**Target longitudinal speed of sound for Si (diamond): scan of share of Si replaced by Ge**

The longitudinal speed of sound of Si (diamond) is to reach 5.294 km/s within 0.200 km/s. The share of Si replaced by Ge needed is found by calculations with Tersoff in LAMMPS. Only the settings 0, 25, 50, 75 and 100 % are available for runs.

The first run, at 75 %, gives 5.816 km/s. Too high. One run does not show which way to go, so a second run at 100 %: 5.359 km/s. The search is complete after two runs, as this result lies within tolerance.